The question addressed here is at which share of Cr replaced by Mo the heat capacity at 300 K of Cr (bcc) reaches 23.43 J/(K·mol of atoms), within 0.05 J/(K·mol of atoms), and it is answered by PET-OMAD-S calculations in UPET. Calculations are available only at 0, 25, 50, 75 and 100 %, so the answer can be given only in terms of these settings.

Starting at 75 %, the first run returns 23.25 J/(K·mol of atoms). This value is below the target, and to find out which way to proceed a second run is made at 25 %, which gives 22.69 J/(K·mol of atoms). From a straight line through the last two results, the target should be reached at about 91 %, and the run at the nearest available setting, 100 %, yields 23.45 J/(K·mol of atoms). Since this agrees with the target of 23.43 J/(K·mol of atoms) within the tolerance, no further runs are needed.